The biaxial strain in the (001) plane is sought at which GaIn3N4 (Pm) has an in-plane stress of -3.795 GPa, within 0.500 GPa, using calculations with PBE in Quantum ESPRESSO. No settings other than -2, -1, +1 and +2 % were accessible to the calculations.

The initial run at +2 % yields 4.407 GPa.

The result is too high, and because more stretching needs more tensile stress, the search moves to +1 %, where the value is 2.225 GPa.

A linear estimate from the last two runs puts the target near -1.8 %. The closest setting available is -2 %, which gives -4.820 GPa.

Since the target falls between the results at -2 % and +1 %, the next run is at -1 %, which gives -2.401 GPa.

The search ends without a match. The settings -2 % and -1 % are neighbours whose results bracket the target of -3.795 GPa, though both miss the tolerance. The closest result is that of -2 %, at -4.820 GPa, and a linear estimate puts the target at about -1.6 %.